## Looking through crystals that contain nitrogen for the right band gap

Among 15 crystals that contain nitrogen, we are looking for a band gap of 6.117 eV, within 0.200 eV, calculating one candidate after another with B3LYP in the unnamed code. For the geometry, we relied on structures relaxed earlier with PBEsol.

The mean atomic mass is already known for every candidate and is listed below.

| candidate | mean atomic mass (u) |
|---|---|
| YSc3GaN5 (I4mm) | 36.35 |
| HfGe2N4 (Cc) | 54.25 |
| YScInN3 (P3m1) | 48.45 |
| TaNbN2 (Cm) | 75.47 |
| Al2Ga2InN5 (R3m) | 37.83 |
| ScGaN2 (R-3m) | 35.67 |
| Si3N4 (I-43d) | 20.04 |
| YScGaN3 (P3m1) | 40.93 |
| LaN3O6 (R3m) | 27.69 |
| Si3GeN4O2 (P1) | 24.49 |
| Sc3Al2N5 (C2/m) | 25.89 |
| Si3Ge3N8 (C2) | 29.59 |
| Sc2AlInN4 (Cm) | 35.97 |
| Sc3In2N5 (C2/m) | 43.45 |
| YSc3InN5 (I4mm) | 40.86 |

Previous calculations on crystals that contain nitrogen show a pattern: where the mean atomic mass is higher, the band gap is mostly smaller. This steers our choice.

The first candidate is YScGaN3, and it gives 2.300 eV. That is too low, so we moved to a crystal with a lower mean atomic mass: Si3N4, at 20.04 u. It gives 6.095 eV. So this is the crystal we were looking for, and the search ends after two runs.